**Finding a wanted longitudinal speed of sound among crystals that contain cobalt**

Here we go through 14 crystals that contain cobalt, calculating the longitudinal speed of sound of one at a time with EAM in LAMMPS, until one reaches 4.54 km/s within 0.05 km/s. The volume per atom of each candidate is known from previous calculations and is given in the table.

| candidate | volume per atom (Å³) |
|---|---|
| FeCo2Ni (P4mm) | 11.188 |
| CoAgAu2 (C2/m) | 15.479 |
| CoCuAu2Pd2 (Pm) | 14.562 |
| Co2Cu2Pt (R3m) | 12.089 |
| Co2CuAg (P2/m) | 13.073 |
| Fe2Co5Pd3 (P3m1) | 12.504 |
| Co6NiPd (Pmm2) | 11.653 |
| CoNi2Pt (Cmmm) | 11.595 |
| Co6NiPt (Pmm2) | 11.386 |
| Fe2CoPd (P2/m) | 12.386 |
| Fe3CoNi8 (Pmmm) | 11.117 |
| Co2NiAg (I4/mmm) | 12.870 |
| CoCu3 (C2/m) | 11.652 |
| Fe3CoNi2 (C2/m) | 11.358 |

Earlier work on crystals that contain cobalt shows that their longitudinal speeds of sound mostly fall as their volumes per atom grow, so the volume per atom of a candidate is a fair guide to its longitudinal speed of sound.

Our first choice is Co6NiPd, with a result of 5.31 km/s.

The result is above the target. Next is CoCuAu2Pd2, with a larger volume per atom of 14.562 Å³, which gives 4.06 km/s.

From the last two results, a linear estimate suggests a volume per atom of about 13.445 Å³. We take Co2CuAg, the nearest remaining crystal at 13.073 Å³, and get 4.64 km/s.

We did not find the crystal we were looking for. The results and the guiding rule narrow the volume per atom down to the range from 13.073 Å³ to 14.562 Å³, yet no untried candidate on our list sits inside it. Of everything computed, Co2CuAg's value of 4.64 km/s came closest.